Finding the share of S replaced by Se that gives ScS (rock salt) a target transverse speed of sound

We want the transverse speed of sound of ScS (rock salt) to come to 3.909 km/s, give or take 0.060 km/s, and we look for the share of S replaced by Se that does this. Each run is a PET-OMAD-S calculation in UPET. We can only run the calculation at the following settings: 0, 25, 50, 75 and 100 %.

The first run, at 100 %, gives 2.826 km/s. The first run used a setting at one end of the range, and its value came out too low. That leaves only settings on one side, so the next run uses 50 %, which gives 3.277 km/s.

We moved in the right direction, just not far enough. The next run, at 25 %, gives 3.601 km/s. Drawing a straight line through the last two points, we expect the target at about 1 %. At 0 %, the nearest setting we can use, the result is 3.941 km/s. With this, we are within the tolerance of the target, and no further runs are needed.